# Finding the biaxial strain in the (010) plane that gives Bi3SbTe4Se2 (Pm) the right mean nearest-neighbour distance

The aim here is to find the biaxial strain in the (010) plane at which the mean nearest-neighbour distance of Bi3SbTe4Se2 (Pm) reaches 2.9924 Å, within 0.0010 Å. Calculations with PET-MAD-S 1.6+D3(BJ) in UPET 0.3.1 provide the answer. Because runs can only be performed at -2, -1, 0, +1 and +2 %, the question comes down to choosing among these settings.

The first run, at 0 %, gives 3.0015 Å. It is known that stretching a crystal usually moves its atoms apart. Since the value found so far is too high, the search shifts accordingly to -2 %, where the result is 2.9837 Å. A linear estimate from the last two runs points to roughly -1.0 %, so the next run uses the nearest available setting, -1 %, and yields 2.9930 Å. This is within the tolerance of the target value, so no further runs are needed.